Finding a target ionisation energy among films that contain indium

To find a crystal with an ionisation energy of 5.328 eV, within 0.080 eV, candidates from a set of 14 films that contain indium are calculated one by one. The calculations use PBE+D3 in CP2K 2026.2. Before these calculations, all structures were relaxed with a different method, PBE.

The following table collects the band gap of the candidates, as found in earlier calculations.

| candidate | crystal structure | film | band gap (eV) |
|---|---|---|---|
| InN(11-20) | wurtzite | 7.2 Å | 0.54 |
| Al5Ga5In5Sb6As9(010) | – | 10 Å, Sb at the surface | 0.28 |
| AlInO3(11-20) | R3c | 7.8 Å | 1.69 |
| Ga2In2AsP3(11-20) | R3m | 6.1 Å | 0.57 |
| GaInSbP(11-20) | R3m | 6.4 Å | 0.23 |
| GaInBi2(11-20) | P3m1 | 7.0 Å | 0.36 |
| GaInSb2(11-20) | P3m1 | 6.8 Å | 0.57 |
| AlGaInN3(11-20) | P3m1 | 6.6 Å | 1.10 |
| In3Sb2P(11-20) | P3m1 | 4.5 Å | 1.31 |
| InAlSb2(11-20) | R3m | 6.8 Å | 0.18 |
| ZnAlInO4(11-20) | R3m | 8.2 Å | 1.64 |
| In2S3(10-11) | R-3c | 11.0 Å | 1.03 |
| Ga2In3P5(100) | I-4m2 | 6.1 Å | 0.52 |
| AlInS3(10-10) | R-3 | 5.5 Å | 1.72 |

The choice of candidates is guided by earlier results for films that contain indium. In these, a larger band gap has mostly come with a higher ionisation energy. The search starts with GaInSbP(11-20), whose ionisation energy turns out to be 4.923 eV. To bring the result up, the search picks a crystal with a larger band gap: Ga2In3P5(100) (0.52 eV). It gives 5.235 eV. That is below the target. The next candidate therefore has a larger band gap: Ga2In2AsP3(11-20), at 0.57 eV, which gives 5.260 eV. The search stops here, since this crystal is the one that was looked for.